A prescribed lattice parameter b for Pt8Si7Ge (Pm) and the share of Pt replaced by Pd required to reach it

The aim is to find the share of Pt replaced by Pd that brings the lattice parameter b of Pt8Si7Ge (Pm) to 7.071 Å, within 0.020 Å. This is done by a sequence of calculations with PBEsol in VASP. The settings open to calculation are restricted to 0, 12.5, 62.5, 75 and 100 %.

A value of 6.837 Å results from the first run, at 100 %. A value that is too low was obtained in the first run, which used the end point of the range of settings. The remaining settings all lie on one side of it, and 75 % is taken next. It gives 6.998 Å.

A linear estimate from the last two runs places the target at about 64 %. The run is therefore made at 62.5 %, the nearest available setting, and yields 7.074 Å. With this result the target of 7.071 Å is reached within the tolerance, and the search is ended.

A summary of every run described so far is provided below, with the runs listed in the order in which they were made.

| share replaced (%) | b (Å) |
|---|---|
| 100 | 6.837 |
| 75 | 6.998 |
| 62.5 | 7.074 |